I went looking among 12 films with (11-20) faces for one with an ionisation energy of 5.337 eV (tolerance 0.050 eV), running GPAW 26.7.0 with PBE+D3(BJ) on one candidate after another. The atomic positions and cells were taken from a prior PBEsol relaxation.

Here is the band gap for each candidate, taken from earlier calculations:

```
candidate         crystal structure             film  band gap (eV)
Cd2AsCl(11-20)                  R3m            6.6 Å           1.32
Ge3Sn(11-20)                    R3m  4.2 Å, H-capped           1.75
Al2TeC(11-20)                   R3m           12.7 Å           0.43
MgZn2CdS4(11-20)               P3m1            9.8 Å           2.35
GaAgTeSe(11-20)                P3m1            7.7 Å           1.10
GeSn(11-20)                wurtzite  6.5 Å, H-capped           1.75
GaTlAsP(11-20)                  R3m            4.1 Å           1.23
Cd2AsBr(11-20)                 P3m1            8.3 Å           0.39
Mg3ZnS4(11-20)                P-6m2           10.6 Å           2.19
AlGa2P2N(11-20)                P3m1            3.6 Å           2.25
RbKCl2(11-20)                  R-3m            6.8 Å           4.07
GaAlN2(11-20)                  R-3m            8.8 Å           0.46
```

Among films with (11-20) faces, a larger band gap has mostly gone with a higher ionisation energy in earlier results. I let that steer which candidate to try. The first crystal I calculated was Al2TeC(11-20), which gave 4.453 eV. That was too low. I tried AlGa2P2N(11-20) next, with a band gap of 2.25 eV, which is larger, and found 5.788 eV. That was too high. I tried Cd2AsCl(11-20) next, with a band gap of 1.32 eV, which is smaller, and found 5.307 eV. So this is the crystal I was looking for, and I stopped after three runs.